Using the unnamed code and PBEsol, we search for the uniaxial strain along z at which Cs2AgBiBr6 (Fm-3m) reaches a volume per atom of 34.99 Å³ within 0.05 Å³. Calculations are available only at the following settings: -3, -2.25, -1.5, -0.75 and 0 %.

To start, we try -0.75 %, which gives 34.74 Å³. Recall that stretching a crystal usually gives it more volume. The value so far being too low, the next run takes 0 %, and the result is 35.00 Å³.

Since this result is within the tolerance of the target, no further run is needed. Between the runs, an interpolation puts exactly 34.99 Å³ at roughly -0.029 %.